We look among 15 crystals that contain nitrogen for one with a density of 3.36 g/cm³, to within 0.20 g/cm³. Each candidate is calculated separately with PET-MAD-S 1.6 in UPET.

The table below gives the known mean atomic mass of each candidate.

| candidate | structure | mean atomic mass (u) |
|---|---|---|
| AlGaB2N4 | P3m1 | 21.8 |
| CuBiNF | P3m1 | 76.4 |
| AlIn2N3 | Immm | 49.8 |
| GaB3P2N2 | Amm2 | 24.0 |
| Al2Ga4SbN5 | Pm | 43.7 |
| TiWCN | P3m1 | 64.4 |
| Ga3SbN4 | P3m1 | 48.4 |
| Sc2InBN4 | P2/m | 33.9 |
| ScAlGaN3 | C2/c | 30.6 |
| HfInN2F | P-6m2 | 68.1 |
| AlN | P6_3/mmc | 20.5 |
| YSc3InN5 | R3m | 40.9 |
| TiMoN2 | Imm2 | 43.0 |
| Sc4AlN5 | I4/m | 27.7 |
| Sc2AlBN4 | R3m | 23.0 |

Earlier results for crystals that contain nitrogen show that those with a higher mean atomic mass mostly have a higher density. We use this to guide the choice of the next candidate.

First up is CuBiNF, with a calculated density of 7.47 g/cm³.

Since the value is too high, the next choice is YSc3InN5, whose mean atomic mass of 40.9 u is lower. It yields 5.57 g/cm³.

Too high. We move to a crystal with a lower mean atomic mass, namely AlN (20.5 u), which gives 3.47 g/cm³.

This crystal falls within the tolerance of the target, so the search ends with it.